For Li2TiGeO5 (P4/nmm), we searched for the pressure at which the minimum direct gap equals 3.856 eV to within 0.010 eV, using PBEsol as implemented in VASP. Only the settings 0, 5, 10 and 15 GPa are accessible in these calculations.

A first run at 10 GPa gives 4.055 eV. This is too high, and a single run does not show in which direction to move, so a second run was made at 0 GPa. It gives 3.854 eV. This is within the tolerance of the target, and the search ends here.